The question here is which biaxial strain in the (001) plane gives Al2Pt (antifluorite) a minimum optical phonon frequency of 232.39 cm⁻¹, within 0.80 cm⁻¹. It is answered by a series of PBE calculations in GPAW. Calculations are available only at the settings -2, -1, 0, +1 and +2 %.

Starting at +2 %, the calculation produces 218.97 cm⁻¹.
The result of the first run, made at an end of the range, is too low. Only settings on one side are left, and +1 % comes next, giving 224.46 cm⁻¹.
A straight line through the last two runs reaches the target at about -0.4 %. The nearest available setting is 0 %, which gives 229.39 cm⁻¹.
A straight line fitted to the previous two runs crosses the target at about -0.6 %. The next calculation uses the closest available setting, -1 %, and yields 232.57 cm⁻¹.
The result falls within the tolerance, which ends the search after four runs.

The following table summarizes every run in the order in which it was performed.

```
strain (%)  min. optical phonon at Γ (cm⁻¹)
2                                    218.97
1                                    224.46
0                                    229.39
-1                                   232.57
```